Which of 13 crystals that contain silver has a cohesive energy of 5.8 eV/atom, within 0.1 eV/atom? Candidates are calculated one by one with AFQMC in the unnamed code. The crystal structures used here had been relaxed with r2SCAN.

Known mean atomic mass for each candidate:

| candidate | structure | mean atomic mass (u) |
|---|---|---|
| AgPN2 | I-42d | 41.71 |
| AlAgO2 | P3m1 | 41.71 |
| AgGeBO4 | I-4 | 36.47 |
| AlAgSe2 | P-4m2 | 73.20 |
| AgGaS2 | P3m1 | 60.43 |
| Ag3P | R-3m | 88.65 |
| AgSiBO4 | I-4 | 30.11 |
| AgAsN2 | I-42d | 52.70 |
| GaAgSe2 | P-4m2 | 83.88 |
| AlAgO2 | R-3m | 41.71 |
| GaAgO2 | R-3m | 52.40 |
| AlAgSe2 | P3m1 | 73.20 |
| GaAgO2 | P3m1 | 52.40 |

Earlier results on crystals that contain silver show a trend: where mean atomic mass is higher, cohesive energy is mostly lower. Candidates are chosen with this in mind.

Run 1, GaAgSe2: 3.3 eV/atom. Result too low. Next candidate AgGeBO4, mean atomic mass 36.47 u, lower than before. Result 5.2 eV/atom. This lies below the target. A crystal with a lower mean atomic mass is tried next: AgSiBO4, at 30.11 u. The result is 5.8 eV/atom. Target met. This crystal ends the search after three runs.